Which of 10 crystals that contain arsenic attains a minimum direct gap of 1.921 eV, within a tolerance of 0.030 eV? Candidates are calculated in turn, at the HSE06@PBE level in GPAW. All structures had been relaxed beforehand at the r2SCAN level. Each candidate's mean atomic mass is known from the outset and appears in the table that follows.

| candidate | structure | mean atomic mass (u) |
|---|---|---|
| Y2Mg3As4 | P-43m | 61.2 |
| Al4SbAs3 | Cm | 56.8 |
| B3As2P | Imm2 | 35.5 |
| Ga8As5P3 | Amm2 | 64.1 |
| Al5GaAs2P4 | Cm | 39.9 |
| MgSnAs2 | I-42d | 73.2 |
| AlInAsP | P3m1 | 61.9 |
| Al2Ga2AsP3 | Cm | 45.2 |
| NbAsO4 | P-1 | 38.6 |
| AlGaAsP | R3m | 50.7 |

Earlier results for crystals that contain arsenic show that those with a higher mean atomic mass mostly have a smaller minimum direct gap, and this guides the choice of candidate. For Y2Mg3As4, the first crystal calculated, the minimum direct gap is 2.392 eV. To lower the result, a candidate with a higher mean atomic mass is needed, and MgSnAs2 (73.2 u) is calculated next, giving 1.156 eV. A straight line through the last two results puts the target at a mean atomic mass of about 65.8 u. Of the remaining candidates, Ga8As5P3 comes nearest (64.1 u), and it gives 1.725 eV. Of the candidates not yet calculated, AlInAsP, with a mean atomic mass of 61.9 u, lies nearest to the linear estimate of 61.0 u. It gives 1.940 eV. The target of 1.921 eV is matched to within the tolerance, and the search among the crystals stops here.